For Hf3Se2S4 (P-3m1), we look for the biaxial strain in the (0001) plane that brings the mean nearest-neighbour distance to 2.558 Å, to within 0.001 Å, using LDA calculations in GPAW. For this, the options are -1, 0, +1 and +2 %, with nothing outside that list.

First up is −1 %, giving 2.546 Å.
+1 % comes next, because the value is too low and stretching a crystal usually moves its atoms apart. This run gives 2.559 Å.
Close enough to 2.558 Å, so no further runs are needed.
An interpolation between the runs puts the exact value of 2.558 Å at about +0.85 %.